**Finding the pressure that gives BaSe (rock salt) a chosen band gap**

We want the pressure at which BaSe (rock salt) has a band gap of 1.77 eV, within 0.01 eV. To find it, runs are made with LDA in Elk. Before these calculations, the structures were relaxed with PBEsol. Runs are possible at 0, 0.5, 1 and 2 GPa and at no other settings.

The first run, at 2 GPa, gives 1.71 eV. With the first run already at an end of the range and its value too low, there was just one direction left to go. Moving that way to 1 GPa gave 1.75 eV. A straight line through the last two runs reaches the target at about 0.50 GPa. The nearest available setting is 0.5 GPa, which gives 1.77 eV. Since this is close enough to 1.77 eV, the search ends at this point.